## Search over share of S replaced by Se for a target ionisation energy in HfS2 (single layer)

We have been determining, by calculation with PBE in GPAW, which share of S replaced by Se gives HfS2 (single layer) an ionisation energy of 6.44 eV to within 0.04 eV. Only the settings 0, 12.5, 62.5, 75 and 100 % were available for runs, and no values between them have been computed.

Our starting point was 62.5 %, where the calculation gave 5.76 eV.

As the value fell short of the target and one point could not show the way, we added a run at 0 %, which returned 6.42 eV.

Since this is within the tolerance, the search was complete.